Among 11 elemental crystals, the search is for a crystal with an elastic constant C33 of 293.32 GPa, within 20.00 GPa, and the candidates are taken one by one and calculated with PBE using VASP.

For each of the candidates, the mean nearest-neighbour distance is known from previous calculations, as summarised in the table that follows.

\begin{tabular}{lrr}
\hline
candidate & structure & mean nearest-neighbour distance (Å) \\
\hline
Cd & R-3m & 3.03 \\
Sn & P6\_3/mmc & 2.87 \\
Pt & fcc & 2.81 \\
Ru & hcp & 2.66 \\
Li & hcp & 3.05 \\
Se & P3\_221 & 2.40 \\
C & P6\_3/mmc & 1.54 \\
S & P3\_221 & 2.07 \\
Te & P3\_221 & 2.89 \\
Ni & hcp & 2.48 \\
Te & P3\_121 & 2.89 \\
\hline
\end{tabular}

Among elemental crystals, a larger mean nearest-neighbour distance has mostly gone together with a lower elastic constant C33 in earlier results, which provides a guide for the search.

For the first candidate, C, the result is 1291.52 GPa. With the value too high, the next choice is Ru, which has a larger mean nearest-neighbour distance of 2.66 Å and gives 646.19 GPa. The result lies above the target, so the next candidate should have a larger mean nearest-neighbour distance. This is Li, whose mean nearest-neighbour distance is 3.05 Å, and it yields 32.31 GPa. Drawing a straight line through the two most recent results places the target near a mean nearest-neighbour distance of 2.88 Å, so Sn, the closest of those left at 2.87 Å, is calculated next and yields 78.40 GPa. Because the value is below the target, Pt is tried next, since its mean nearest-neighbour distance of 2.81 Å is smaller. It returns 306.54 GPa. This crystal thus meets the target of 293.32 GPa, which concludes the search.